**Finding a crystal with a given volume per atom among crystals of space group Cm**

Which of 10 crystals of space group Cm comes to a volume per atom of 13.6 Å³, within 0.8 Å³, is found by calculating the candidates one after another with PET-OMat-S in UPET. The following table shows the mean atomic mass of each candidate, a property available before the search begins.

\begin{tabular}{lr}
\hline
candidate & mean atomic mass (u) \\
\hline
NiIr2RuSi8 & 64.1 \\
YSc2AlIn2N6 & 43.3 \\
Nb3CrC2 & 59.1 \\
ScAl2N3 & 23.5 \\
Al4Ga4As3P5 & 47.9 \\
Ta5NbW6 & 175.1 \\
Ga4BiSb3 & 106.6 \\
Hf2Ti3MoN6 & 56.7 \\
ZnCdHgTe3 & 126.9 \\
Al2B2SbN3 & 29.9 \\
\hline
\end{tabular}

The choice of candidates is guided by what earlier results show for crystals of space group Cm: a higher mean atomic mass usually comes with a larger volume per atom.

The first candidate is Ta5NbW6, whose volume per atom comes out at 17.1 Å³. The result is above the target. Turning to a crystal with a lower mean atomic mass, we pick ZnCdHgTe3 (126.9 u) and get 34.1 Å³. Contrary to what the mean atomic mass suggested, ZnCdHgTe3 takes the result further from the target. The rule of thumb has its limits, and we carry on. To bring the value down toward the target, we take ScAl2N3, with a lower mean atomic mass of 23.5 u. Its result is 11.7 Å³. Joining the last two results with a straight line points to a mean atomic mass near 32.3 u. The closest remaining candidate is Al2B2SbN3, at 29.9 u, which yields 14.0 Å³. This is close enough to the target of 13.6 Å³, so this crystal is the one the search was looking for, found after four runs.